The question was which of 8 crystals of two elements had a band gap of 1.556 eV, within 0.100 eV. It was answered by PBEsol calculations in PySCF 2.15.1, one candidate after another. The crystal structures had been relaxed with r2SCAN before these calculations.

Known values of mean atomic mass for the candidates are listed below.

| candidate | structure | mean atomic mass (u) |
|---|---|---|
| Sn3C5 | P-43m | 52.02 |
| Li2S | antifluorite | 15.31 |
| MgO | rock salt | 20.15 |
| CaO | rock salt | 28.04 |
| GaSb | P6/mmm | 95.74 |
| Rb2Te | antifluorite | 99.51 |
| SiGe | P-6m2 | 50.36 |
| BaPb3 | R-3m | 189.73 |

The choice of the next candidate was guided by earlier results for crystals of two elements: in these, a higher mean atomic mass was mostly found together with a smaller band gap. The search started from MgO, which gave 4.575 eV. The value exceeded the target, so the search moved to a higher mean atomic mass, taking Rb2Te (99.51 u). It gave 1.816 eV. Being too high, this pointed to a crystal with a higher mean atomic mass. The choice was BaPb3, with 189.73 u, and it gave 0.000 eV. The search closed without a result. From the values obtained and the rule that guided the choice of candidates, the mean atomic mass sought lay between 99.51 u and 189.73 u. Of the candidates still untried, none fell between these limits. Among the crystals computed, Rb2Te was closest, at 1.816 eV.